**Films with (110) faces that contain tin: search for a given density of states near the Fermi level**

To find which of 9 films with (110) faces that contain tin reaches a density of states near the Fermi level of 0.96 states/eV per atom within 0.02 states/eV per atom, we ran PBE calculations in VASP 6.6.1, one candidate at a time.

Each candidate's mean nearest-neighbour distance had been calculated earlier. These values are given below.

```
candidate	crystal structure	film	mean nearest-neighbour distance (Å)
Ni2AuSn(110)	Heusler	8.8 Å	2.6354
InAu2Sn2Bi(110)	–	9 Å, Bi at the surface	2.9084
Ni2PtSn(110)	–	8 Å, Sn at the surface	2.6055
InNi2Sn(110)	Heusler	6.7 Å	2.6837
LaAu2Sn(110)	Heusler	10.3 Å	3.0002
CuSn4(110)	Ccce	8.5 Å	2.7023
MgNi2Sn(110)	Heusler	8.7 Å	2.6034
NiCuAgSn(110)	F-43m	8.9 Å	2.6331
TiCo2Sn(110)	Heusler	4.3 Å	2.3702
```

Among films with (110) faces that contain tin, a larger mean nearest-neighbour distance had mostly gone with a lower density of states near the Fermi level in earlier results, and we chose candidates accordingly.

A first calculation for InAu2Sn2Bi(110) gave 0.54 states/eV per atom.

Since the result was too low, we chose MgNi2Sn(110), with a smaller mean nearest-neighbour distance (2.6034 Å). Its result was 0.58 states/eV per atom.

The result fell short of the target, so we went to TiCo2Sn(110), whose mean nearest-neighbour distance of 2.3702 Å is smaller. It gave 0.97 states/eV per atom.

This was the crystal we were looking for, so the search ended after three runs.